**Adjusting strain along [100] under uniaxial stress to reach a target transverse strain for Fe3Co2Ni (Cmmm)**

I want the strain along [100] under uniaxial stress that brings the transverse strain of Fe3Co2Ni (Cmmm) to −0.81 %, within 0.10 %, and I find it through PET-OMat-S calculations in UPET 0.3.1. Calculations can be run at -3, -1.5, +1.5 and +3 %, but not at values in between or beyond these.

I start at +1.5 %, which gives −0.52 %.
At this point the result was too high. It is known that a crystal that is stretched in one direction usually shrinks across it, so the next run used +3 % and gave −1.08 %.
Between the neighbouring settings +1.5 % and +3 % the result passes −0.81 %, but it lands within the tolerance at neither. The nearest result is −1.08 %, at +3 %. A straight-line estimate places the target at about +2.3 %.